For CsHgF3 (cubic perovskite), what biaxial strain in the (001) plane gives a minimum direct gap of 2.203 eV within 0.010 eV? Calculations with PBE, done in ABINIT, will tell us. Runs were not possible at arbitrary settings. We could use -1, 0, +1 and +2 % and no others.

At 0 %, the starting point, the calculation yields 2.398 eV. The result lies above the target, but from a single run the right direction is unknown. A run at +2 % gives 2.203 eV. That is close enough to the target of 2.203 eV, and no further runs were needed. In total the search took two runs.